The aim is to find the biaxial strain in the (100) plane at which the strain normal to the plane of Ga3AlAs4 (Pmm2) reaches 1.38 %, within 0.10 %. Calculations with PET-OMAD-S in UPET are used to answer this. Because the runs were restricted to -2, -1, +1 and +2 %, intermediate settings are not considered here.

The first run, at +2 %, gives -1.06 %.

Given that a crystal that is stretched in a plane usually gets thinner across it, and that the present value is too low, the setting +1 % follows. Its result is -0.56 %.

A linear estimate based on the last two results gives about -2.9 %. At -2 %, the nearest available setting, the value is 1.33 %.

Since the target of 1.38 % is met within the tolerance, the search stops here.